Using PBEsol in VASP, I searched for the biaxial strain in its plane at which the ionisation energy of AlGaIn2Se6 (single layer) equals 5.8 eV, within a tolerance of 0.1 eV. Only the settings 0, +1.5, +3 and +6 % can be run, and no values in between.

I began at 0 %, which gave 5.4 eV. +3 % was tried next, because the first run, made at the end of the range of settings, gave a value that was too low and left candidates on one side only. It gave 5.6 eV. Drawing a straight line through the last two results, one arrives at about +6.0 %. The closest setting available is +6 %, and it gave 5.8 eV. With 5.8 eV at +6 %, the target of 5.8 eV is met, after three runs.